The question is which of these 13 crystals of space group Cm has a maximum zone-centre phonon frequency without LO shift of 579 cm⁻¹, within 20 cm⁻¹. The maximum zone-centre phonon frequency without LO shift is calculated with GFN1-xTB in tblite 0.8.0, one candidate at a time. Earlier calculations already provide the bulk modulus of all candidates:

```
candidate   bulk modulus (GPa)
Al2Ga2InP5               70.95
WMo4S10                  54.40
GaB3P2N2                158.13
Si5Ge5Sn2                70.77
Si4SnC5                 194.93
Si4GeC5                 196.62
Al5In3P8                 68.61
HfTi5C3N3               229.02
Si5Ge8Sn3                72.81
YGa4InN6                 92.55
Si5Sn2Pb                 54.28
In5BP6                   73.07
Si4PbC5                 183.03
```

In earlier results for crystals of space group Cm, the bulk modulus and the maximum zone-centre phonon frequency without LO shift mostly rise together. A higher bulk modulus therefore points to a higher maximum zone-centre phonon frequency without LO shift, and that guides the choice.

The first candidate is Si4SnC5, with a maximum zone-centre phonon frequency without LO shift of 833 cm⁻¹. The result is above the target, so I moved to a crystal with a lower bulk modulus, namely YGa4InN6 at 92.55 GPa. It gives 591 cm⁻¹. This is close enough to 579 cm⁻¹, and the search ends here after two runs.